Searching crystals of three elements for a wanted minimum direct gap

The task is to find, among 13 crystals of three elements, a crystal with a minimum direct gap of 1.8 eV within 0.1 eV. We calculate one candidate after another with rev-vdW-DF2, using CP2K 2026.2. For the geometry, we rely on a prior relaxation with r2SCAN.

For every candidate, the mean atomic mass is already known. The table shows these values.

| candidate | mean atomic mass (u) |
|---|---|
| Lu2H2C (I-4m2) | 73 |
| Sc3GaN4 (P2_1/m) | 33 |
| Cd3Te2Se (P3m1) | 112 |
| CsTaS3 (P6_3mc) | 82 |
| In2Sn2O7 (Fd-3m) | 53 |
| Sc3In2N5 (Immm) | 43 |
| Si5GeN8 (Pm) | 23 |
| ScGaN2 (Pmmn) | 36 |
| LuNbO4 (P2/c) | 55 |
| Na3BN2 (P2_1/c) | 18 |
| Al7Sb3P4 (R3m) | 48 |
| HfGeTe4 (Cmc2_1) | 127 |
| AlGaS3 (C2/m) | 39 |

Among crystals of three elements, a higher mean atomic mass mostly goes with a smaller minimum direct gap, according to earlier results. This guides which candidate I pick next.

1. We begin the search with HfGeTe4. Its minimum direct gap comes out as 0.5 eV.
2. This is below the target, so we pick a crystal with a lower mean atomic mass next: CsTaS3, with a mean atomic mass of 82 u. It gives 0.5 eV.
3. The value falls short of the target. We therefore try Al7Sb3P4, which has a lower mean atomic mass of 48 u, and obtain 0.4 eV.
4. With Al7Sb3P4, the result moves the wrong way, contrary to the rule of thumb. This shows that more than the mean atomic mass matters, so we keep searching. To raise the result, we look for a crystal with a lower mean atomic mass. Na3BN2, at 18 u, gives 1.8 eV.

The result falls within the tolerance, so this is the crystal the search is after.